This section looks for a crystal among 9 films with (110) faces whose ionisation energy is 5.55 eV, within 0.08 eV. Candidates are calculated one after another with r2SCAN in VASP.

Listed below is the band gap of the candidates, as found in earlier calculations.

```
candidate     crystal structure    film  band gap (eV)
SnS2(110)                 I-42d  13.6 Å           1.92
InCuSe2(110)              I-42d   4.1 Å           1.65
CsTlICl(110)               P4mm   3.4 Å           3.28
CdSe(110)           zinc blende   4.4 Å           2.27
HgSe(110)           zinc blende  13.0 Å           0.52
NaI(110)              rock salt  11.3 Å           3.92
SrF2(110)              fluorite   4.1 Å           6.63
ZrTiO4(110)                C2/m  11.0 Å           3.71
CuInS2(110)               I-42d   5.8 Å           1.21
```

Guided by earlier results for films with (110) faces, the search assumes that a larger band gap mostly means a higher ionisation energy.

A first calculation for SnS2(110) yields an ionisation energy of 6.78 eV. Too high. The search turns to HgSe(110), whose band gap of 0.52 eV is smaller, and finds 5.50 eV. With this result, the search has found its crystal.